Question: which of 8 crystals that contain gallium reaches an elastic constant C44 of 54.09 GPa, to within 3.00 GPa? Candidates are run one after another with PBEsol in VASP. Here is the volume per atom for each candidate, taken from earlier calculations.

| candidate | volume per atom (Å³) |
|---|---|
| Ga3AlAs4 (P-4m2) | 22.77 |
| AlGaIn2S6 (P-6m2) | 20.65 |
| GaB2P3 (I-4m2) | 14.07 |
| Ga2PN (P3m1) | 15.52 |
| MgGa2O4 (spinel) | 10.45 |
| Ga2CuAsS2 (I-4m2) | 19.74 |
| AlGaS3 (R3c) | 17.49 |
| Al2GaAs3 (P3m1) | 22.85 |

For crystals that contain gallium, earlier results point to a rule: a larger volume per atom usually means a lower elastic constant C44. That guides the choice of candidates. Starting with Ga2CuAsS2, we get 49.43 GPa. The result is below the target, so the next candidate should have a smaller volume per atom. AlGaS3, with 17.49 Å³, comes out at 36.51 GPa. Against the rule of thumb, AlGaS3 moved the result away from the target. The volume per atom clearly isn't the whole story, so the search goes on. Since that is too low, we pick Ga2PN, whose volume per atom is smaller at 15.52 Å³. Its result is 51.79 GPa. So this is the crystal we were looking for.